**Screening crystals with the rock-salt structure for a target bulk modulus**

This search covers 11 crystals with the rock-salt structure. It seeks a bulk modulus of 263.66 GPa (tolerance 8.00 GPa) and calculates it with rVV10 in the unnamed plane-wave code for one candidate at a time.

Earlier calculations give the following mean nearest-neighbour distance for the candidates.

| candidate | mean nearest-neighbour distance (Å) |
|---|---|
| GeS | 2.75 |
| SnS | 2.95 |
| GeTe | 3.05 |
| ZrN | 2.31 |
| SnO | 2.57 |
| CdTe | 3.08 |
| GeSe | 2.87 |
| PbS | 3.02 |
| PbTe | 3.30 |
| TiN | 2.14 |
| ThS | 2.89 |

Earlier results show a pattern for crystals with the rock-salt structure. Those with a larger mean nearest-neighbour distance mostly have a lower bulk modulus, which guides the next pick. The first candidate is GeS. Its bulk modulus comes out at 61.91 GPa. The result falls short, so the search moves to a smaller mean nearest-neighbour distance: TiN (2.14 Å) yields 268.87 GPa. The match to 263.66 GPa identifies this crystal as the one sought. Two runs were made in all.